We search 13 crystals of space group R3m for one with a density of 5.1 g/cm³ to within 0.1 g/cm³. Candidates are calculated one after another using r2SCAN+D4 in VASP 6.6.1. The table below lists the known mean atomic mass of every candidate.

```
candidate    mean atomic mass (u)
Ga2SeS                       62.6
Al2Ga3N5                     33.3
GaTe                         98.7
Al2Ga3P5                     41.8
Zn4CdSe2S3                   62.8
Sb2TeSe2                    105.8
MgZn2In2O6                   43.7
BiSbS3                       85.4
Zn2Cd2Te3Se                 102.2
InBiSe3                     112.1
BiSbSe3                     113.5
BiSbTe2S                    123.6
ZnCdSeS                      72.2
```

The choice of the next candidate follows a tendency seen in earlier results for crystals of space group R3m, where a higher mean atomic mass mostly goes with a higher density.

The first candidate is BiSbTe2S, with a density of 6.7 g/cm³. Since the result is too high, the next candidate should have a lower mean atomic mass. We choose ZnCdSeS, with 72.2 u, and obtain 5.0 g/cm³. This crystal is therefore the one that was sought, and the search ends after two runs.